This search looks for the biaxial strain in the (0001) plane that gives Si3N4 (P6_3/m) a band gap of 5.913 eV, within 0.020 eV. All runs use HSE06@PBE in GPAW 26.7.0. The crystal structures had been relaxed with PBEsol before these calculations. The available settings are -1, -0.5, 0, +0.5 and +1 %, and no others can be run.

At 0 %, the first calculation gives 5.785 eV. That is too low, and from one run we cannot tell which way to go, so the second run is at −0.5 %. It gives 5.695 eV. A linear estimate based on the last two runs lands at about +0.71 %. The run at the nearest setting, +0.5 %, gives 5.870 eV. That moved in the right direction, just not far enough. The next run is at +1 %, with a result of 5.925 eV. That lands within the tolerance, so we are done after four runs.